The following runs, performed with PBEsol in the unnamed plane-wave code, seek the biaxial strain in the (0001) plane that brings the in-plane stress of ZrHf3Mo8 (R3m) to -2.382 GPa, with a tolerance of 0.500 GPa. Calculations are available only at the following settings: -1.6, -0.8, +0.8 and +1.6 %.

Starting at +0.8 %, the value obtained is 2.356 GPa.
So far the result is too high. It is known that more stretching needs more tensile stress. The search therefore moves to -0.8 %, which yields -2.482 GPa.
This value meets the target of -2.382 GPa within the tolerance, which concludes the search.